Search for a given transverse speed of sound among crystals of three elements

Among 12 crystals of three elements, one is sought whose transverse speed of sound equals 1.68 km/s, to within 0.08 km/s. Candidates are calculated one after another with PET-OMat-S, using UPET. Each candidate's mean atomic mass has been determined previously and is shown below.

| candidate | structure | mean atomic mass (u) |
|---|---|---|
| InCuAu2 | P4/mmm | 143.08 |
| CsFeTe2 | C2/c | 110.99 |
| Cu3TeSe | P4mm | 79.44 |
| Cd3TeS2 | P3m1 | 88.16 |
| Al4CoCu3 | P3m1 | 44.69 |
| Ta2AlCu | P4/mmm | 113.11 |
| MnFe2Co | P4mm | 56.39 |
| TaNbSb2 | Cm | 129.34 |
| CuAgSn | half-Heusler | 96.71 |
| Si5Ge5C2 | P3m1 | 43.97 |
| Y2MgS4 | P-6m2 | 47.19 |
| TaV2W | Heusler | 116.67 |

The choice of candidates rests on earlier findings for crystals of three elements, according to which their mean atomic masses and transverse speeds of sound mostly vary in opposite directions. Starting with Al4CoCu3, the calculated transverse speed of sound amounts to 2.64 km/s. The value lies above the target. The next candidate is therefore Cd3TeS2, with a higher mean atomic mass of 88.16 u, and its calculation yields 1.68 km/s. With this value the search is complete, as this crystal meets the requirement.